Selecting from crystals that contain indium by band gap

The task is to find, among 9 crystals that contain indium, a crystal with a band gap of 3.11 eV, within 0.03 eV. The band gap is computed for one candidate after another, using PBE0@PBE in GPAW. Before these calculations, all structures had been relaxed with PBEsol.

We already have the mean atomic mass for each crystal. It is shown in the table.

\begin{tabular}{lrr}
\hline
candidate & structure & mean atomic mass (u) \\
\hline
Al4GaInSb2As4 & Cm & 69.64 \\
Al3In2As5 & Imm2 & 68.52 \\
AlGaIn2N4 & Pm & 47.80 \\
AlInGeSnO6 & R3 & 42.91 \\
Al2GaInN4 & P3m1 & 36.82 \\
Y3Al2GaIn2N8 & Cm & 45.76 \\
Al2GaInSe6 & Pm & 71.23 \\
AlIn2AsP2 & Imm2 & 65.58 \\
InF3 & R-3c & 42.95 \\
\hline
\end{tabular}

We can use a trend found in earlier results for crystals that contain indium. In these crystals, the band gap is mostly smaller where the mean atomic mass is higher. That guides our choice. First we take Al2GaInSe6. Its band gap is 2.48 eV. We are below the target. We therefore move to a lower mean atomic mass. The candidate AlIn2AsP2 has 65.58 u and gives 2.42 eV. The result for AlIn2AsP2 moved away from the target. This goes against the rule of thumb. Clearly the mean atomic mass is not all that counts. We continue the search. We are below the target. We therefore move to a lower mean atomic mass. The candidate AlGaIn2N4 has 47.80 u and gives 2.39 eV. For AlGaIn2N4, the value went the wrong way. So the mean atomic mass does not fully determine the outcome. The search goes on. We are below the target. We therefore move to a lower mean atomic mass. The candidate AlInGeSnO6 has 42.91 u and gives 3.12 eV. That is close enough to 3.11 eV. This crystal is our answer.